Here the target is a maximum zone-centre phonon frequency without LO shift of 283.55 cm⁻¹ for MgAg2 (Cmcm), within 3.00 cm⁻¹, and the quantity we vary is the pressure. Calculations are done with PBEsol in VASP. Keep in mind that calculations are available only at 0, 4, 8 and 12 GPa, so the answer has to be one of these settings.

The calculation at 0 GPa comes out at 261.66 cm⁻¹.

A value that is too low at an extreme setting leaves only one direction open. Accordingly, 8 GPa was examined next, and it gave 300.94 cm⁻¹.

Fitting a straight line to the last two results suggests 4.5 GPa. Rounding to the nearest available setting, we run 4 GPa and get 282.80 cm⁻¹.

That is within the tolerance, which ends the search after three runs.